## Young's modulus across crystals that contain gallium: a targeted search

The question is which of 11 crystals that contain gallium reaches a Young's modulus of 109 GPa to within 5 GPa. Candidates are calculated one after another with vdW-DF-cx in SIESTA.

Earlier calculations give the following values of mean nearest-neighbour distance for the candidates.

```
candidate           mean nearest-neighbour distance (Å)
GaInS2 (P6_3mc)                                    2.46
GaS (R-3m)                                         2.37
GaAgTe2 (P-4m2)                                    2.70
GaAlN2 (P3m1)                                      1.92
GaInS2 (P-6m2)                                     2.46
GaS (NiAs type)                                    2.65
Ga4AsN3 (P-43m)                                    2.08
AlGa2As3 (I-4m2)                                   2.48
GaInS2 (R3m)                                       2.46
NaGa2TlTe4 (I422)                                  2.87
GaAs (zinc blende)                                 2.48
```

Within crystals that contain gallium, the mean nearest-neighbour distance and the Young's modulus have so far tended to move in opposite directions, those with a larger mean nearest-neighbour distance mostly having a lower Young's modulus. This informs the selection.

NaGa2TlTe4 is calculated first, giving a Young's modulus of 48 GPa. Too low. Moving to a smaller mean nearest-neighbour distance, the search takes GaS (NiAs type), whose mean nearest-neighbour distance is 2.65 Å, and obtains 108 GPa. The crystal sought has thus been found, and the search is complete.